This page records a search among 11 films with (100) faces for a maximum atomic spin moment of 3.7 μB, with a tolerance of 0.1 μB. Each candidate is calculated in turn with LDA in CP2K 2026.2. The geometries used here come from an earlier relaxation with PBE.

Earlier calculations provide the density of states near the Fermi level for every candidate, shown here.

| candidate | crystal structure | film | DOS within 0.2 eV of the Fermi level (states/eV per atom) |
|---|---|---|---|
| CaMnBi2(100) | P4/nmm | 9.1 Å | 0.733 |
| Mn2FeSn(100) | Ama2 | 4.3 Å | 1.072 |
| TiVO4(100) | Cmmm | 6.5 Å | 0.241 |
| ZrCoH3(100) | Cmcm | 3.5 Å | 0.420 |
| VO2(100) | rutile | 4.6 Å | 0.427 |
| FeNi(100) | C2/m | 8.2 Å | 1.099 |
| Mn2FeGe(100) | Ama2 | 4.2 Å | 0.974 |
| CaMnSi(100) | P4/nmm | 3.9 Å | 0.928 |
| Mn2Al5(100) | P4/mbm | 13.2 Å | 0.550 |
| FeNi6(100) | C2/m | 4.1 Å | 1.612 |
| Fe2SiGe(100) | P2_1 | 4.6 Å | 0.709 |

Earlier results for films with (100) faces show that those with a higher density of states near the Fermi level mostly have a larger maximum atomic spin moment, which guides the choice.

Starting with TiVO4(100), the result is 1.1 μB. The value falls short of the target, which points to a higher density of states near the Fermi level. The next candidate is Mn2FeSn(100), with 1.072 states/eV per atom, giving 3.8 μB. This is the crystal in question, found after two runs.